The task: find which of 11 crystals that contain silver reaches a bulk modulus of 21.8 GPa, within 2.0 GPa, calculating one candidate at a time with PET-MAD-S 1.6 in UPET 0.3.1. Known values of formation energy from earlier calculations:

| candidate | formation energy (eV/atom) |
|---|---|
| K4AgAuSb2 (C2/m) | −0.572 |
| Cu3AgGe4P4S4 (R3m) | −0.256 |
| Cu5AgSn2 (Pm) | 0.069 |
| KAgI2 (P-3m1) | −1.078 |
| CuAgHgI4 (P222) | −0.436 |
| CuAg5Bi2 (Pmm2) | 0.128 |
| Cu2AgPSe4 (I-42m) | −0.203 |
| ZnGaAgSe3 (Cm) | −0.630 |
| CuAg3Sb4S8 (Pm) | −0.283 |
| RbKAlAgF6 (F-43m) | −3.079 |
| Li2AgF3 (P6_3/mcm) | −2.431 |

In earlier results for crystals that contain silver, formation energy and bulk modulus mostly rise together, a higher formation energy coming with a higher bulk modulus. The next candidate is chosen accordingly.

First comes Cu2AgPSe4, which gives 60.7 GPa.

The value is too high, so KAgI2 is tried next for its lower formation energy of −1.078 eV/atom. It gives 21.5 GPa.

The search therefore ends here with the crystal sought.